To find where the maximum zone-centre phonon frequency without LO shift of NiO2 (single layer) equals 675 cm⁻¹ within 2 cm⁻¹, we vary the biaxial strain in its plane and calculate each setting with PBEsol in GPAW 26.7.0. We compute this quantity only at -1.5, 0, +1.5 and +3 %.

At 0 %, the calculation yields 661 cm⁻¹.

This lies below the target, and one point cannot show how the value changes, so a second run follows at +1.5 %. It gives 645 cm⁻¹.

Drawing a straight line through the two latest results places the target at about -1.3 %. At the nearest setting, -1.5 %, we find 675 cm⁻¹.

This result lies within the tolerance, and the search ends.